This section seeks, among 12 crystals that contain cobalt, one whose band gap on the k-point mesh is 1.99 eV within 0.10 eV. Each candidate is calculated in turn with PBE+U in VASP 6.6.1. Gaps under 0.1 eV are given as zero.

For each candidate, the formation energy is already known from earlier calculations and is given in the following table.

```json
[
  {"candidate": "Eu2Mn6Ga3Co8 (R-3m)", "formation energy (eV/atom)": 0.057},
  {"candidate": "La2CrCoO6 (R-3)", "formation energy (eV/atom)": -2.892},
  {"candidate": "KCo3F7 (C2/c)", "formation energy (eV/atom)": -2.436},
  {"candidate": "BaHoCo4O7 (Cmc2_1)", "formation energy (eV/atom)": -2.123},
  {"candidate": "Rb2CoTe2O6 (C2/m)", "formation energy (eV/atom)": -1.636},
  {"candidate": "CoHg4O5 (C2/m)", "formation energy (eV/atom)": -0.662},
  {"candidate": "K2FeCoF7 (Imma)", "formation energy (eV/atom)": -2.788},
  {"candidate": "SrCo7O9 (P4/mmm)", "formation energy (eV/atom)": -1.203},
  {"candidate": "Co5HgF12 (Cmmm)", "formation energy (eV/atom)": -2.232},
  {"candidate": "GdIn4Co9 (I4/mcm)", "formation energy (eV/atom)": 0.071},
  {"candidate": "Li2Co3BiO8 (R-3m)", "formation energy (eV/atom)": -1.591},
  {"candidate": "Na8Tl6Co2O9 (P-3)", "formation energy (eV/atom)": -1.209}
]
```

As earlier results for crystals that contain cobalt show, those with a higher formation energy tend to have a smaller band gap on the k-point mesh, which serves as a guide in choosing candidates.

For KCo3F7, the first candidate, the band gap on the k-point mesh comes out as 2.44 eV.

Next comes Co5HgF12, chosen for its higher formation energy of −2.232 eV/atom because the last result was too high, and it yields 1.93 eV.

This crystal is therefore the one that was sought.